I ask at which pressure the mean nearest-neighbour distance of LiNbSe3 (R-3c) reaches 2.500 Å, within 0.003 Å, and answer this with r2SCAN calculations in VASP. Only the settings 0, 1, 2 and 4 GPa could be computed, so the answer has to be chosen from among them.

I begin at 4 GPa, where I find 2.470 Å.

At this point my result was too low. It is known that pressure usually brings the atoms closer together, so the next setting I chose was 1 GPa, and it yielded 2.515 Å.

The last two runs, joined by a straight line, put the target at roughly 2.0 GPa. At 2 GPa, the nearest available setting, I find 2.499 Å.

This is close enough to 2.500 Å to meet the tolerance, and I stopped there.

The table below lists all runs described above, in the order in which I performed them.

| pressure (GPa) | mean nearest-neighbour distance (Å) |
|---|---|
| 4 | 2.470 |
| 1 | 2.515 |
| 2 | 2.499 |